### Effective electron mass across crystals that contain gallium

The aim is an effective electron mass of 0.35 mₑ, within 0.01 mₑ, among 13 crystals that contain gallium. Each candidate gets its own LDA calculation in CP2K 2026.2. Before these calculations, all crystal structures had been relaxed with PBEsol. Known minimum direct gaps of the candidates, taken from earlier calculations:

```
candidate   structure  minimum direct gap (eV)
ScGaN2           P3m1                     2.41
ScGa3In2N6       P31m                     1.48
ScAlGa2N4       P-42m                     2.92
Y2GaBN4          P3m1                     1.17
AlGa5As6           Cm                     0.36
ScAlGa2O6          P1                     3.13
Ga5SbAs2P2         Cm                     0.34
Ga4InAs2P3         Cm                     0.60
Ga3AsP2            Cc                     1.14
YSc2Ga3N6          Cm                     1.45
Al6GaInN8          Pm                     2.57
ScGaInN3         P3m1                     1.73
Ga2O3            R-3c                     2.84
```

Within crystals that contain gallium, earlier results mostly pair a larger minimum direct gap with a larger effective electron mass. The selection follows this.

First candidate: Ga4InAs2P3, with an effective electron mass of 0.05 mₑ. Too low. Next is Al6GaInN8, which has a larger minimum direct gap (2.57 eV), giving 0.29 mₑ. The two most recent results, joined by a straight line, point to a minimum direct gap of roughly 3.06 eV. ScAlGa2O6, with 3.13 eV, is the nearest remaining candidate, and its calculation gave 0.35 mₑ. That matches the target within tolerance, and the search ends with this crystal.